The aim is to identify which of 11 crystals that contain boron has a band gap of 4.499 eV, within 0.200 eV. The band gap is calculated for one candidate at a time, using PBE in VASP. The mean nearest-neighbour distance of each candidate is known from earlier calculations and is listed below.

```
candidate,mean nearest-neighbour distance (Å)
AlB2PN2 (I-4m2),1.7784
Al2In3BP6 (Cm),2.2984
Ga3B2P5 (R3m),2.1372
Al2GaB3P3N3 (P31m),1.7797
ScTaB4 (Pmmm),2.0136
BN (zinc blende),1.5699
Al2InBN4 (Cm),1.7739
Al2GaBN4 (I-42m),1.7334
Sc3BN4 (Amm2),1.8736
Y2In3BAs6 (Cm),2.5117
RbBF4 (P4/mbm),1.8222
```

Among crystals that contain boron, a larger mean nearest-neighbour distance has mostly been found together with a smaller band gap in earlier results, and the search is directed accordingly. The first candidate is Y2In3BAs6, whose band gap comes out as 0.000 eV. Being below the target, this result points to a crystal with a smaller mean nearest-neighbour distance. Sc3BN4, whose mean nearest-neighbour distance is 1.8736 Å, gives 0.526 eV. As the result is too low, a candidate with a smaller mean nearest-neighbour distance is taken next. For BN (1.5699 Å), the calculation gives 4.450 eV. This is the crystal that was sought, and the search concludes here.